For ScBO3 (R-3c), the question was at which shear strain between [0001] and [1-100] its band gap would equal 6.245 eV, to within 0.006 eV. Runs with HSEsol in VASP 6.6.1 were made to answer it. The structures used here had previously been relaxed with PBEsol. The calculations were restricted to the settings 0, +1.2, +2.4 and +3.6 %, and no other values were accessible.

The first value obtained, at +3.6 %, was 6.202 eV.

At the outermost setting the value was too low. This left the settings on one side only, and of these +1.2 % was taken next. It gave 6.288 eV.

Drawing a straight line through the last two results placed the target near +2.4 %. The closest setting available was +2.4 %, and it gave 6.246 eV.

Since this fell within the tolerance, the search stopped after three runs.